The question is at which biaxial strain in the (0001) plane the in-plane stress of TiNbAlC (P-3m1) equals -5.5 GPa, to within 0.5 GPa. It is answered by PBE calculations carried out in VASP 6.6.1. Runs are available only at the following settings: -1.5, -0.75, +0.75 and +1.5 %.

At +1.5 %, the calculated value is 4.9 GPa.

The current result is too high. It is known that more stretching needs more tensile stress. Accordingly, +0.75 % is chosen next. Result: 2.5 GPa.

From a linear estimate the target lies at about -1.75 %. At -1.5 %, the nearest available setting, the value is -5.4 GPa.

The result agrees with the target of -5.5 GPa within the tolerance. The search is complete after three runs.